**The minimum direct gap of crystals that contain sulfur and the closest match to a target**

The task is to find, among 13 crystals that contain sulfur, one with a minimum direct gap of 0.81 eV within 0.20 eV. Candidates are calculated one by one with SCAN in VASP.

The following table lists the formation energy for every candidate, taken from earlier calculations.

| candidate | structure | formation energy (eV/atom) |
|---|---|---|
| GeSnSeS | R3m | -0.2816 |
| Sr2SeSO6 | Pm | -2.3000 |
| K3SbS4 | I-43m | -1.0553 |
| MgS | zinc blende | -1.6696 |
| Pb2TeS | P4/mmm | -0.4302 |
| Sn2SO5 | C2/m | -1.4949 |
| PtS | P4_2/mmc | -0.5947 |
| Pb2TeS | P3m1 | -0.4466 |
| Cd4SeS3 | P3m1 | -0.7499 |
| BaNa2SiS4 | I-42m | -1.5519 |
| Pb4Se3S | Pmmm | -0.6070 |
| Sr2CaS3 | P-3m1 | -2.4606 |
| Cd3SeS2 | I-4m2 | -0.7424 |

For crystals that contain sulfur, earlier results link a higher formation energy to a smaller minimum direct gap in most cases. The choice of the next candidate follows this trend.

1. For the first candidate, Cd3SeS2, the minimum direct gap comes out as 1.23 eV.
2. The result is too high. A crystal with a higher formation energy follows, PtS at -0.5947 eV/atom, and gives 0.90 eV.

The result lies within the tolerance, so this crystal is the one sought. The search took two runs.